Calculations with r2SCAN+rVV10, performed in the unnamed plane-wave code, are used to locate the biaxial strain in the (0001) plane at which VWTe2S2 (P3m1) has a maximum atomic spin moment of 1.12 μB, within 0.01 μB. The geometries were not optimised in these calculations but taken from an earlier relaxation with PBE+D3(BJ). Within this study, a crystal can be computed at 0, +1.5, +3 and +4.5 % only.

The first run, at 0 %, gives 0.83 μB. Since the first run already used an extreme setting and its result came out too low, there was no choice about the direction of the next step. That step was +3 %, with a result of 1.05 μB. A linear estimate from the two most recent results points to roughly +4.0 %. The closest setting that can be used is +4.5 %, and it yields 1.12 μB. This meets the target within the tolerance, and three runs were needed in all.

All runs mentioned in the preceding account appear in the table below, listed in the order in which they were performed.

```
strain (%)  max. spin moment of an atom (μB)
0                                       0.83
3                                       1.05
4.5                                     1.12
```